To find out at which biaxial strain in the (100) plane the density of YCuSe2 (P2_1/c) equals 6.274 g/cm³ within 0.020 g/cm³, a series of PBEsol runs was made in GPAW. The available runs cover -3, -1.5, 0, +1.5 and +3 %, and nothing in between or beyond.

At 0 %, the first result is 6.352 g/cm³. The value so far is too high. Since stretching a crystal usually lowers its density, the next setting to try is +3 %, which gives 6.192 g/cm³. Going by a straight line through the last two runs, the target should be at about +1.5 %. Running at the nearest setting, +1.5 %, gives 6.266 g/cm³. The run at +1.5 % gives 6.266 g/cm³, close enough to 6.274 g/cm³. That took three runs in total.